# Searching crystals of space group P-3m1 that contain lead for a target volume per atom

Among 14 crystals of space group P-3m1 that contain lead, we seek one with a volume per atom of 37.335 Å³ within 0.900 Å³. The calculations use PBE as implemented in VASP, one candidate at a time. We list the candidates together with their known mean atomic masses.

```
candidate   mean atomic mass (u)
ZnPb2Te3                     144
GePb2                        162
ZrAl2PbO6                     45
Sn2PbTe2Se                   130
ZrTi2Pb3O9                    64
Pb3Te2Se                     159
Ge2PbSe3                      98
MnCo2RuPb2                   115
Sn2PbSe3                     114
Pb3TeSe2                     151
Pb3SeS2                      127
Cs2RbPb3I9                   141
Mg2PbSe3                      82
Pb6SeS5                      124
```

In earlier results for crystals of space group P-3m1 that contain lead, a higher mean atomic mass usually accompanies a larger volume per atom. Candidates are chosen with this in mind.

The search begins with MnCo2RuPb2. Its volume per atom is 15.982 Å³. This falls short of the target. The next candidate has a higher mean atomic mass. We choose GePb2, with 162 u, which yields 36.819 Å³. This lies within the tolerance, so this crystal is the one looked for.